We're searching for the pressure that gives CrFeB8 (C2/m) a volume per atom of 7.166 Å³, plus or minus 0.010 Å³, by running PBE in VASP 6.6.1 at several settings. We can only run the calculation at a fixed set of settings, namely 0, 2, 4 and 8 GPa.

So first we try 0 GPa. That gives 7.371 Å³.

The current value is too high. It is known that pressure lowers the volume per atom. Following that, the next setting is 2 GPa, with a result of 7.317 Å³.

Using a straight line through the two latest runs, we'd expect the target at about 7.6 GPa. We run the nearest setting, 8 GPa, and get 7.167 Å³.

That is within the tolerance, so the search ends here, after three runs.